# Search over strain along a shortest lattice vector under uniaxial stress for the work function of MoTe2 (single layer)

At which strain along a shortest lattice vector under uniaxial stress does MoTe2 (single layer) have a work function of 4.59 eV, within 0.02 eV? To be answered by PBE calculations in Quantum ESPRESSO. Runs are available only at 0, +1.5, +3 and +6 %.

Run 1, at 0 %: 4.53 eV. Result of the first run is below the target. That run already sat at the limit of the range, so the search can only move one way. +1.5 % gives 4.63 eV. Neither 0 % nor +1.5 % gives a value within tolerance, although the target of 4.59 eV lies between the two results and no setting exists between them. +1.5 % is nearer, at 4.63 eV. Interpolated setting for the target: about +0.9 %.